For ZrHfBi2Br2 (single layer), we look for the biaxial strain in its plane at which the film height comes to 4.386 Å within 0.004 Å. All runs use PET-OMat-S and are done in UPET. Runs can be done at 0, +0.5, +1 and +1.5 %, but not at any setting in between or beyond.

Our starting point is 0 %, which gives 4.412 Å. The value from the first run, taken at one end of the settings, is too high. Settings on one side are all that is left to try. Next comes +0.5 %, giving 4.385 Å. That falls close enough to 4.386 Å, and the search is done.